Which strain along [100] under uniaxial stress gives Al4SbAsP2 (Pmm2) a band gap of 0.93 eV, within 0.01 eV? Runs with r2SCAN in GPAW settle it. Relaxation of the structures had been done earlier, with PBE. No setting other than 0, +0.5, +1 and +1.5 % can be run.

The first run, at 0 %, gives 0.87 eV. The first run used an end setting of the range and its result was too low, so only settings on one side remain. The next is +0.5 %, which gives 0.93 eV. The result is close enough to 0.93 eV, and the search ends here.